## Selecting one of the crystals that contain titanium by its maximum zone-centre phonon frequency without LO shift

Among 15 crystals that contain titanium, I looked for one with a maximum zone-centre phonon frequency without LO shift of 352.82 cm⁻¹ within 20.00 cm⁻¹, calculating the maximum zone-centre phonon frequency without LO shift with PET-OMat-S in UPET for one candidate at a time. The bulk modulus of every candidate is known from earlier calculations and is given in the following table.

```
candidate,bulk modulus (GPa)
Ti2Ag2SiGe (Pmn2_1),119
Ti3VSi3Ge (Pm),144
HfTiTa2O8 (Cmm2),207
Ti6CN5 (C2/m),269
Ti2PtWSi4 (Pm),156
Ti2NiIrSi4 (Pm),156
MgTiHg6 (P-6m2),52
Mg4TiSiO8 (P3m1),105
HfTiNb2O8 (Pmmm),211
TiAl3Cu (P3m1),91
Ti3Rh2Mo (P4/mmm),178
Ti2CrB2 (P4/mbm),215
Ti4AlGeC2 (P-6m2),144
TiPd3 (Cu3Au type),168
YTiGa (P4/nmm),70
```

Among crystals that contain titanium, a higher bulk modulus has in earlier calculations mostly gone together with a higher maximum zone-centre phonon frequency without LO shift, and I relied on this to choose the next candidate. I began with Ti2CrB2 and found a maximum zone-centre phonon frequency without LO shift of 716.64 cm⁻¹. This is too high, so I turned to a crystal with a lower bulk modulus: Ti2Ag2SiGe, whose bulk modulus is 119 GPa. It gave 336.64 cm⁻¹. This matches the target of 352.82 cm⁻¹ within the tolerance, so the search ended here after two runs.